# Selection among crystals of the CsCl type by elastic constant C12

This search looks for a crystal with an elastic constant C12 of 31.76 GPa, within 5.00 GPa, among 12 crystals of the CsCl type. Each candidate is calculated separately with LDA as implemented in SIESTA. Earlier calculations give the following values of mean nearest-neighbour distance for the candidates.

```json
[
  {"candidate": "PtSn", "mean nearest-neighbour distance (Å)": 2.8625},
  {"candidate": "CuPd", "mean nearest-neighbour distance (Å)": 2.5369},
  {"candidate": "InNi", "mean nearest-neighbour distance (Å)": 2.6601},
  {"candidate": "MgAg", "mean nearest-neighbour distance (Å)": 2.8096},
  {"candidate": "CdPd", "mean nearest-neighbour distance (Å)": 2.7503},
  {"candidate": "LiPb", "mean nearest-neighbour distance (Å)": 3.0083},
  {"candidate": "MgAu", "mean nearest-neighbour distance (Å)": 2.7995},
  {"candidate": "MnNi", "mean nearest-neighbour distance (Å)": 2.4513},
  {"candidate": "ZnIr", "mean nearest-neighbour distance (Å)": 2.5719},
  {"candidate": "ZnCo", "mean nearest-neighbour distance (Å)": 2.4204},
  {"candidate": "ScRu", "mean nearest-neighbour distance (Å)": 2.7209},
  {"candidate": "HfCu", "mean nearest-neighbour distance (Å)": 2.7272}
]
```

For crystals of the CsCl type, earlier results indicate that the elastic constant C12 is mostly lower where the mean nearest-neighbour distance is larger. This trend is used to select the next candidate.

The first candidate is ScRu, with a calculated elastic constant C12 of 115.94 GPa.

Since the value exceeds the target, the search moves to a larger mean nearest-neighbour distance and takes LiPb (3.0083 Å). Its result is 30.01 GPa.

This meets the target within the tolerance, and the crystal sought is thus identified.